## Which of the crystals of space group P3m1 reaches a given band gap

Among 8 crystals of space group P3m1, the search looks for one with a band gap of 3.0 eV (within 0.1 eV). Each candidate is calculated separately with GLLB-SC in GPAW 26.7.0. Structural relaxation was done beforehand with r2SCAN, and the values here were calculated on those structures.

The following table shows the mean atomic mass of all candidates, known in advance.

| candidate | mean atomic mass (u) |
|---|---|
| MgZn3O4 | 36 |
| CdPbS2 | 96 |
| ZnPbS2 | 84 |
| Zn4TeSe2S | 72 |
| AlGa3Sb4 | 90 |
| HgPbS2 | 118 |
| Cd3Te2Se | 112 |
| Zn5CdSe2S4 | 60 |

Among crystals of space group P3m1, earlier results suggest that the band gap mostly falls as the mean atomic mass rises. The search uses this to choose the next candidate.

The search begins with Zn4TeSe2S, which gives 1.0 eV. That is below the target. The next candidate therefore has a lower mean atomic mass: MgZn3O4, at 36 u, which gives 3.0 eV. The search stops here, since this crystal is the one that was looked for.